Calculations with PBE in SIESTA, one candidate at a time, are used to find which of 14 crystals of three elements has a maximum zone-centre phonon frequency without LO shift of 104.3 cm⁻¹, allowing 20.0 cm⁻¹. Previous calculations supply the starting point here, namely the volume per atom of each candidate:

| candidate | volume per atom (Å³) |
|---|---|
| CaCuH3 (cubic perovskite) | 9.5 |
| In2SbP (R3m) | 31.8 |
| ZrRu3C (Pm-3m) | 13.8 |
| Ba3LaPb2 (Immm) | 43.7 |
| TiNbSi2 (P-6m2) | 15.7 |
| NbW2Mo (P2/m) | 16.5 |
| ScTaS2 (P-3m1) | 16.4 |
| ScGaO3 (R32) | 11.1 |
| GaCuO2 (P6_3/mmc) | 11.4 |
| GaAlAs2 (P-4m2) | 24.0 |
| HgPb3Te4 (R3m) | 45.5 |
| LiAlCl4 (P-42c) | 27.8 |
| GaBP2 (P-4m2) | 16.2 |
| Cu2PdSn (F-43m) | 15.5 |

Past results for crystals of three elements suggest that a larger volume per atom mostly comes with a lower maximum zone-centre phonon frequency without LO shift. The search leans on that tendency when picking candidates. First in line is GaCuO2, with a calculated maximum zone-centre phonon frequency without LO shift of 722.6 cm⁻¹. Since the value is above the target, the search moves to a crystal with a larger volume per atom, namely In2SbP (31.8 Å³), which gives 282.1 cm⁻¹. Joining the last two results with a straight line points to a volume per atom of about 40.0 Å³. Among those still untried, Ba3LaPb2 (43.7 Å³) is nearest, and its result is 100.5 cm⁻¹. That is within the tolerance, so this crystal is the one the search was looking for, found after three runs.